**Picking one of the crystals of space group P-4m2 by its longitudinal speed of sound**

We search 11 crystals of space group P-4m2 for one with a longitudinal speed of sound of 4.3 km/s, give or take 0.1 km/s, running PET-OMAD-S+D3(BJ) in UPET 0.3.1 for one candidate at a time. The mean atomic mass is already known for every candidate:

\begin{tabular}{lr}
\hline
candidate & mean atomic mass (u) \\
\hline
AlGa3P4 & 45.01 \\
Al2SbAs & 62.66 \\
Al2AsP & 39.96 \\
Mg2SeS & 39.91 \\
Ga2AsP & 61.34 \\
In2AsP & 83.88 \\
GaInAs2 & 83.60 \\
In2SbAs & 106.58 \\
Cd2SeS & 83.96 \\
GaInP2 & 61.62 \\
Zn6SeS5 & 52.63 \\
\hline
\end{tabular}

Within crystals of space group P-4m2, earlier results show that a higher mean atomic mass mostly means a lower longitudinal speed of sound. The search relies on this rule for these crystals only.

First candidate: Al2AsP. Its longitudinal speed of sound comes out at 6.4 km/s.

We need a lower value and turn to Cd2SeS, with a higher mean atomic mass of 83.96 u. It returns 3.8 km/s.

The result lies below the target. Next is GaInP2, whose mean atomic mass is lower (61.62 u), and it yields 5.1 km/s.

Too high. We pick GaInAs2 with a higher mean atomic mass of 83.60 u and obtain 4.2 km/s.

Target reached: GaInAs2 gives 4.2 km/s, after four runs.